Target: a formation energy of -1.360 eV/atom ± 0.050 eV/atom. Candidates: 8 crystals that contain gallium. Method: PBE, Quantum ESPRESSO, one candidate per run.

The mean atomic mass of each candidate is already known and is listed below.

```
candidate,mean atomic mass (u)
AlGa2In2N5 (C222),46.61
Ga2In2AsP3 (Pm),67.12
GaInAsP (Pmc2_1),72.61
AlGaIn2As3P (R3m),72.76
Sc2AlGaN4 (Pm),30.33
GaIn5AsN5 (Cm),65.73
Al2GaInSb4 (P-42m),90.69
Al2Ga2SiO8 (C2/m),26.88
```

Earlier results for crystals that contain gallium show that those with a higher mean atomic mass mostly have a higher formation energy. This guides the choice of candidates. First to be calculated is Ga2In2AsP3, with -0.296 eV/atom. Above target. Next: AlGa2In2N5, lower mean atomic mass (46.61 u). Result: -0.369 eV/atom. Since the value lies above the target, Al2Ga2SiO8 is chosen for its lower mean atomic mass of 26.88 u. Its result is -2.439 eV/atom. A straight line through the last two results puts the target at a mean atomic mass of about 37.16 u. Of the remaining candidates, Sc2AlGaN4 (30.33 u) comes nearest, and it gives -1.244 eV/atom. After four runs, the search was stopped. The selection rule, applied to the data collected, places the required mean atomic mass between 26.88 u and 30.33 u. No untried candidate lies within these bounds. Nearest result: Sc2AlGaN4, with -1.244 eV/atom.